Out of 9 crystals of two elements, we look for a crystal whose Debye temperature comes to 231 K, allowing 20 K. Its Debye temperature is computed candidate by candidate with PET-OMat-S in UPET 0.3.1. The mean nearest-neighbour distance of every candidate is already known from earlier calculations, as the following table shows.

```
candidate             mean nearest-neighbour distance (Å)
Fe2Ni (antifluorite)                                 2.36
Au7W (Fm-3m)                                         2.93
Th2Ag (I4/mcm)                                       3.12
Co5Ir3 (Cmm2)                                        2.50
NbO (Pm-3m)                                          2.13
TiAs (NiAs type)                                     2.61
ZrC (rock salt)                                      2.35
Ni3Pd (P4/mmm)                                       2.50
ZrPd5 (F-43m)                                        2.75
```

Among crystals of two elements, a larger mean nearest-neighbour distance has mostly gone together with a lower Debye temperature in earlier results, and the search uses this to decide which candidate to try.

Our first calculation is for ZrC, and it returns a Debye temperature of 681 K. Because the last value is too high, the next candidate should have a larger mean nearest-neighbour distance. Au7W, at 2.93 Å, is chosen and yields 126 K. The linear estimate based on the two most recent results is a mean nearest-neighbour distance of about 2.82 Å. ZrPd5 comes closest among the remaining crystals, at 2.75 Å, and gives 313 K. At this point the search comes to an end without finding the crystal it was after. Both the guiding rule and the earlier results indicate a mean nearest-neighbour distance between 2.75 Å and 2.93 Å, but among the candidates not yet tried there is none whose mean nearest-neighbour distance lies between these bounds. The closest of the computed values was that of ZrPd5, namely 313 K.